**Biaxial strain in the (0001) plane needed for a given mean nearest-neighbour distance in Si3Ge3N8 (P-6)**

Target: a mean nearest-neighbour distance of 1.775 Å ± 0.001 Å for Si3Ge3N8 (P-6). Setting varied: biaxial strain in the (0001) plane. Method: PBE, run in VASP. The accessible settings are limited to 0, +0.5, +1 and +1.5 %.

First run: +1.5 %, giving 1.788 Å. The result so far is too high. As stretching a crystal usually moves its atoms apart, the search moves to +0.5 %, which yields 1.779 Å.

A linear estimate from the last two runs gives about +0.06 %. The next run uses the nearest setting, 0 %, and gives 1.775 Å. This matches the target of 1.775 Å within the tolerance, so the search ends after three runs.